The question was which of 13 crystals that contain zirconium had a mean nearest-neighbour distance of 2.768 Å, within 0.040 Å. I calculated the mean nearest-neighbour distance for one candidate at a time with PBEsol in VASP 6.6.1.

Each candidate's mean atomic mass was known in advance and is given here.

| candidate | mean atomic mass (u) |
|---|---|
| La2ZrCoO6 (P4/mmm) | 52.4 |
| Zr3Ti3C4 (P3m1) | 46.5 |
| Zr2HfTiN2 (Amm2) | 72.8 |
| ZrSi2Ge4SnO16 (Cm) | 33.9 |
| ZrTi2N3 (Cmcm) | 38.2 |
| Zr2Al3C4 (P6_3/mmc) | 34.6 |
| ZrNbNi2Si4 (Pmmm) | 51.7 |
| Zr6GaTe2 (P-62m) | 96.9 |
| Zr2HfO (C2/c) | 94.2 |
| ZrCrO5 (Pm) | 31.9 |
| ZrS (WC type) | 61.6 |
| ZrPtGe3S7 (I4mm) | 60.7 |
| ZrIr3 (Cu3Au type) | 167.0 |

I relied on a trend seen in earlier results for crystals that contain zirconium: a higher mean atomic mass mostly came with a larger mean nearest-neighbour distance.

The first candidate was ZrS, and its mean nearest-neighbour distance came out as 2.612 Å. Since the value was too low, I went for Zr2HfTiN2, with a higher mean atomic mass of 72.8 u. It came out at 2.165 Å. The step to Zr2HfTiN2 led away from the target, against expectation, so the mean atomic mass did not tell the whole story. The search continued. Since the value was too low, I went for ZrIr3, with a higher mean atomic mass of 167.0 u. It came out at 2.783 Å. After three runs, ZrIr3 gave 2.783 Å, which was within tolerance.